Matching a desired density across crystals that contain carbon

The question here is which of 11 crystals that contain carbon has a density of 7.75 g/cm³, within 0.20 g/cm³, with the density calculated for one candidate at a time at the PBE level in Quantum ESPRESSO. For all candidates the mean atomic mass is available in advance, as the following table shows.

| candidate | structure | mean atomic mass (u) |
|---|---|---|
| TiWCN | R3m | 64.4 |
| ScHgC2 | P4/nmm | 67.4 |
| ZrNbC2 | R-3m | 52.0 |
| Zr3C2 | R3m | 59.5 |
| ZrHfCN | P-6m2 | 73.9 |
| VMoC | P3m1 | 53.0 |
| Cu4SiCO6 | C2 | 32.5 |
| Nb2CO | P-6m2 | 53.5 |
| ZrNb3C4 | R-3m | 52.2 |
| W2MoSiC2 | Amm2 | 86.0 |
| W4CS | I-4m2 | 129.9 |

The choice of candidates was guided by earlier results for crystals that contain carbon, in which a higher mean atomic mass is mostly accompanied by a higher density.

The search starts with ZrNbC2, for which the calculation gives 7.16 g/cm³. Because the last value is too low, Nb2CO is chosen next for its higher mean atomic mass of 53.5 u, yielding 7.81 g/cm³. The crystal thus satisfies the requirement, and the search concluded after two runs.